**Crystals that contain lithium: looking for a suitable Debye temperature**

I looked for one of 10 crystals that contain lithium with a Debye temperature of 308 K within 20 K, calculating the candidates one by one with SevenNet-l3i5 in SevenNet. For each candidate, the volume per atom is known from earlier work, and I've listed it below.

<table>
<tr><th>candidate</th><th>structure</th><th>volume per atom (Å³)</th></tr>
<tr><td>LiZnCu2</td><td>P4/mmm</td><td>12.760</td></tr>
<tr><td>CsLiCrO4</td><td>F-43m</td><td>20.449</td></tr>
<tr><td>Li2SnTeO6</td><td>R3</td><td>10.775</td></tr>
<tr><td>Li2NbPO6</td><td>R3</td><td>9.995</td></tr>
<tr><td>NaLi3B4O8</td><td>P1</td><td>10.918</td></tr>
<tr><td>CaLiAlAu</td><td>F-43m</td><td>18.989</td></tr>
<tr><td>LiTi2O3</td><td>P-3m1</td><td>9.488</td></tr>
<tr><td>Li2NbSbO6</td><td>P4/m</td><td>11.646</td></tr>
<tr><td>Na2LiGa3Se3S3</td><td>P31c</td><td>20.180</td></tr>
<tr><td>Cs2LiLuCl6</td><td>R-3m</td><td>30.095</td></tr>
</table>

I chose candidates with one trend in mind: in earlier results for crystals that contain lithium, those with a larger volume per atom tend to have a lower Debye temperature.

The first candidate was NaLi3B4O8, with a Debye temperature of 512 K. Being above the target, this pointed towards a larger volume per atom, so I took CaLiAlAu next, with a volume per atom of 18.989 Å³, and got 187 K. With the result too low, I turned to LiZnCu2, which has a smaller volume per atom (12.760 Å³), and obtained 309 K. This crystal fits the target, so no further candidates needed checking.